Workflow record: density of Mn2ZnPd (P4/mmm) controlled by biaxial strain in the (001) plane

The question was which biaxial strain in the (001) plane gave Mn2ZnPd (P4/mmm) a density of 7.984 g/cm³, within 0.004 g/cm³. It was answered with calculations using PET-OMat-S in UPET 0.3.1. The set of settings at which runs could be made was restricted to -0.5, 0, +0.5 and +1 %.

At 0 %, the first run gave 7.958 g/cm³. The current value was too low, and stretching a crystal usually lowers its density. Accordingly, −0.5 % was chosen as the next setting. Its run gave 7.984 g/cm³. This value was accepted as within the tolerance, which ended the search.